# The Young's modulus of crystals that contain bromine and the search for a target value

Task: find which of 16 crystals that contain bromine has a Young's modulus of 69.31 GPa within 2.00 GPa, calculating the Young's modulus with MACE-MPA-0+D3(BJ) in MACE 0.3.16 for one candidate at a time.

From earlier calculations, the candidates have the following volumes per atom.

| candidate | structure | volume per atom (Å³) |
|---|---|---|
| Bi2I3Br3 | Cm | 39.98 |
| Cs2Pb2BrCl5 | I4/mmm | 37.57 |
| Ti2BrN2Cl | Pmm2 | 17.34 |
| CuSbPBr | P3m1 | 21.08 |
| NiIBr | R3m | 25.79 |
| Cd3HgBr3Cl5 | Cm | 27.09 |
| ZrHfBr6Cl2 | P1 | 31.07 |
| Hf4As2BrClO4 | P1 | 15.92 |
| MgZnI2Br2 | Pmm2 | 33.03 |
| ZrBrN | Pmmn | 21.12 |
| La2GeBr2 | R-3m | 34.02 |
| CsSnBr2Cl | P4/mmm | 37.32 |
| CsBaBr2Cl | P4/mmm | 46.97 |
| Zn2BrN | Pnma | 18.07 |
| ZrHf2TiBr4N4 | Fmm2 | 20.23 |
| Bi2IBrO2 | P4mm | 22.00 |

In earlier results for crystals that contain bromine, volumes per atom and Young's moduli mostly move in opposite directions, a larger volume per atom going with a lower Young's modulus. This guides the choice.

The first candidate is NiIBr, with a Young's modulus of 30.71 GPa.

Too low, hence Hf4As2BrClO4, with volume per atom 15.92 Å³, which is smaller. It gives 116.95 GPa.

The last two results, joined by a straight line, point to a volume per atom near 21.37 Å³. ZrBrN, at 21.12 Å³, comes nearest and gives 69.68 GPa.

So this crystal is the one sought.